Using SIESTA with PW91, the electron affinity is calculated for one candidate at a time, to find which of 11 films that contain arsenic has a value of 3.75 eV, within 0.02 eV. For the relaxation of the crystal structures, PBE was used, a different method from the one behind these values.

Earlier calculations give the band gap for every candidate, as shown in the following table.

```
candidate,crystal structure,film,band gap (eV)
AlGaInAs3(010),–,"10 Å, As at the surface",0.88
Al3GaInAs5(11-20),R3m,4.1 Å,1.91
InAs(110),zinc blende,6.5 Å,0.59
Al5Ga5In5As9P6(010),–,"10 Å, P at the surface",0.86
AlGa2As3(010),Imm2,12.2 Å,1.04
Al5Ga5In5Sb6As9(010),–,"10 Å, Sb at the surface",0.35
Ga3AsP2(110),–,"12 Å, As at the surface",1.12
AlGaAsN(11-20),P3m1,3.6 Å,2.32
Al3Ga2Sb3As2(010),Cm,8.5 Å,0.96
CaZn2As2(10-11),P-3m1,6.4 Å,1.16
Al2BAs3(11-20),P3m1,3.8 Å,1.62
```

Earlier results for films that contain arsenic show that those with a larger band gap mostly have a lower value of the electron affinity. This was used to guide the choice of candidates. The search starts with Al5Ga5In5Sb6As9(010), which gives 3.93 eV. The value is too high. The next choice is therefore InAs(110), which has a larger band gap of 0.59 eV, and its result is 4.28 eV. The result for InAs(110) does not follow the rule of thumb and lies further from the target. This means that other things besides the band gap play a part, and the search goes on. Since the result is above the target, a crystal with a larger band gap is chosen next. This is Al2BAs3(11-20), whose band gap is 1.62 eV, and it gives 3.74 eV. This matches the target of 3.75 eV within the tolerance, so the search among the crystals ends here.